### Searching crystals of space group I-4m2 that contain chlorine for a wanted density

The task was to find a crystal with a density of 4.61 g/cm³, within 0.20 g/cm³, among 11 crystals of space group I-4m2 that contain chlorine. Calculations used PBEsol in VASP, one crystal after another. The mean atomic mass was already known for every candidate. It is listed below.

<table>
<tr><th>candidate</th><th>mean atomic mass (u)</th></tr>
<tr><td>KNaHCl</td><td>25</td></tr>
<tr><td>HfBN2Cl</td><td>51</td></tr>
<tr><td>Mg4AsNCl2</td><td>32</td></tr>
<tr><td>Mg4PNCl2</td><td>27</td></tr>
<tr><td>Cu2AgCl3</td><td>57</td></tr>
<tr><td>Mg4SbNCl2</td><td>38</td></tr>
<tr><td>ZrBN2Cl</td><td>33</td></tr>
<tr><td>Au4NCl</td><td>140</td></tr>
<tr><td>SnBN2Cl</td><td>39</td></tr>
<tr><td>Bi2AsSeCl</td><td>121</td></tr>
<tr><td>TiBN2Cl</td><td>24</td></tr>
</table>

The choice followed earlier results for crystals of space group I-4m2 that contain chlorine. In these, the density was mostly higher where the mean atomic mass was higher.

The search began with TiBN2Cl, which gave 3.43 g/cm³. The result was below the target. We chose Mg4SbNCl2, whose mean atomic mass was higher at 38 u. It gave 3.25 g/cm³. This time the rule of thumb failed. Mg4SbNCl2 was further from the target. So mean atomic mass was not all that counted, and we continued. Since the result is below the target, I picked Cu2AgCl3, with a higher mean atomic mass of 57 u. Its result is 4.60 g/cm³. This was the crystal we were looking for. The search stopped.